**Matching a target minimum direct gap among crystals of space group Cmm2**

The target was a minimum direct gap of 3.091 eV, within 0.100 eV, among 8 crystals of space group Cmm2. Each candidate was calculated separately with mBJ in VASP. Before these calculations, all structures had been relaxed using PBEsol.

The mean atomic mass was already known for every candidate, as listed below.

```
candidate   mean atomic mass (u)
Ga2In2SbP3                 72.97
Hf2SiGeO8                  48.81
Zr2SiGeO8                  34.26
HfGe2SnO8                  47.54
SiGePb2O8                  53.59
SiGeSn2O8                  38.84
NaSn2BiO6                  56.54
Al2In2SbP3                 62.29
```

For crystals of space group Cmm2, earlier results showed that the minimum direct gap was mostly smaller where the mean atomic mass was higher. The search made use of this.

Calculation began with Zr2SiGeO8, whose minimum direct gap came out at 4.114 eV. A result that high called for a higher mean atomic mass. The next candidate, SiGeSn2O8, with a mean atomic mass of 38.84 u, gave 3.074 eV. With this result, the crystal that had been sought was found after two runs.